Using PBE in VASP, we search for the biaxial strain in the (0001) plane at which TaN (WC type) has a volume per atom of 11.34 Å³, to within 0.06 Å³. Calculations are available only at -1.5, 0, +1.5 and +3 %.

A first run at -1.5 % returns 10.68 Å³. The value so far is too low. Since stretching a crystal usually gives it more volume, the next run used +1.5 %, which gave 11.22 Å³.

The direction was correct but the step too small. The run at +3 %, beyond the last one, yields 11.50 Å³. The search ends unsuccessfully: +1.5 % and +3 % are neighbours whose results enclose 11.34 Å³, yet both miss the tolerance. Interpolating linearly gives about +2.1 %. Of the two, +1.5 % is closer, at 11.22 Å³.